Finding the biaxial strain in the (0001) plane that gives MnNiGe (P6_3/mmc) a chosen density

We asked at which biaxial strain in the (0001) plane the density of MnNiGe (P6_3/mmc) reaches 8.21 g/cm³, to within 0.02 g/cm³, and answered this with PBE calculations in VASP 6.6.1. Only the settings -3, -2, -1 and 0 % are accessible in these calculations.

The search begins at -2 %, with a result of 8.38 g/cm³. Our value is too high. We know that stretching a crystal usually lowers its density, so the next setting to try is -1 %, and it yields 8.26 g/cm³. This moved toward the target but fell short of it. Going further, to 0 %, gives 8.14 g/cm³. No available setting meets the tolerance. The results for -1 % and 0 %, which are neighbours, bracket the target of 8.21 g/cm³, and of the two, -1 % comes closest with 8.26 g/cm³. Linear interpolation puts the target at about -0.6 %.

The following table gives the complete list of runs, kept in the order in which they were done.

```json
[
  {"strain (%)": -2, "density (g/cm³)": 8.38},
  {"strain (%)": -1, "density (g/cm³)": 8.26},
  {"strain (%)": 0, "density (g/cm³)": 8.14}
]
```